Calculations with PBEsol in VASP are used to find the thickness of a film with (110) faces at which SnSeS (Imma) attains a band gap of 0.50 eV, to within 0.03 eV. Runs can be carried out at 5.3, 8, 10.6 and 13.3 Å, and at no other setting.

The first run, at 8 Å, gives 0.67 eV. The result lies above the target. Since one run alone does not indicate the direction, a second run follows at 5.3 Å, giving 0.98 eV. The last step moved in the wrong direction, so the next run is made on the other side, at 13.3 Å. It gives 0.42 eV. The target lies between the results at 8 Å and 13.3 Å, so the next run is made at 10.6 Å, between them. It gives 0.51 eV. This is within the tolerance, and the search ends after four runs.